**Adjusting the share of Ta replaced by W to obtain a chosen lattice parameter a for TaS2 (single layer)**

To find the share of Ta replaced by W at which TaS2 (single layer) has a lattice parameter a of 3.218 Å, within 0.009 Å, a series of SevenNet-l3i5 calculations was run in SevenNet 0.13.0. Only the settings 0, 25, 50, 75 and 100 % were available for the runs.

The search begins at 100 %, with a result of 3.191 Å. The opening run sat at one end of the available settings, and the value it produced was too low. The remaining candidates all lie on one side, so 50 % comes next. Its result is 3.278 Å. From the last two runs, a linear estimate puts the target at about 84 %. The closest setting available is 75 %, and there the result is 3.234 Å. Both neighbouring settings, 75 % and 100 %, miss the tolerance, although the target of 3.218 Å lies between their results. The search therefore reports 75 % as the closest, with 3.234 Å. Interpolating linearly between the two results gives an estimate of about 84 %.